The aim is to find which of 10 crystals of three elements has an elastic constant C11 of 491.0 GPa, within 20.0 GPa. The elastic constant C11 is calculated for one candidate at a time with PET-OMAD-S in UPET. For each candidate, the mean nearest-neighbour distance was already available from earlier calculations:

| candidate | mean nearest-neighbour distance (Å) |
|---|---|
| Ta3SiGe2 (P-3m1) | 2.5592 |
| Ti4CN3 (Pm-3m) | 2.1113 |
| YAlAg2 (Heusler) | 2.9176 |
| HfMoSi (P3m1) | 2.5172 |
| LiZn2Ru (Heusler) | 2.5656 |
| Sc3Ge2Cl (P-3m1) | 2.6779 |
| Lu3TlC (Pm-3m) | 2.5575 |
| HfTa4C5 (R-3m) | 2.2263 |
| K3SbS3 (R3c) | 2.7288 |
| NbVC2 (P-6) | 2.0138 |

The next candidate was chosen using a trend from earlier results for crystals of three elements: a larger mean nearest-neighbour distance mostly goes with a lower elastic constant C11. For the first candidate, Ti4CN3, the result is 587.3 GPa. This is too high, so a crystal with a larger mean nearest-neighbour distance is next: HfTa4C5, whose mean nearest-neighbour distance is 2.2263 Å. It gives 502.8 GPa. This crystal meets the target within the tolerance, which ended the search after two runs.